## Which of the crystals of space group Cm has the wanted Young's modulus

Here we look for a crystal among 11 crystals of space group Cm with a Young's modulus of 35 GPa, within 3 GPa, calculating the Young's modulus with MACE-MPA-0 in MACE candidate by candidate. From earlier calculations, the candidates have the following values of volume per atom.

```
candidate,volume per atom (Å³)
LuY3O6,13.57
AlGa3SbAs2P,24.19
ZnCuO2,12.09
Mg2Zn3O5,12.33
GeSnO3,14.70
Hg2SeS,29.06
In6PN5,17.51
Al5CoAg,15.19
Zn2InAgSe4,26.32
Si3Ge3Sn2,24.72
GaBi2SbTe6,33.90
```

The choice here is guided by earlier results for crystals of space group Cm, where a larger volume per atom has mostly come with a lower Young's modulus.

First up is Zn2InAgSe4, with a result of 45 GPa. To bring the value down, a crystal with a larger volume per atom is needed. Hg2SeS, with a volume per atom of 29.06 Å³, gives 36 GPa. That matches 35 GPa within the tolerance, so this crystal is the one sought, found after two runs.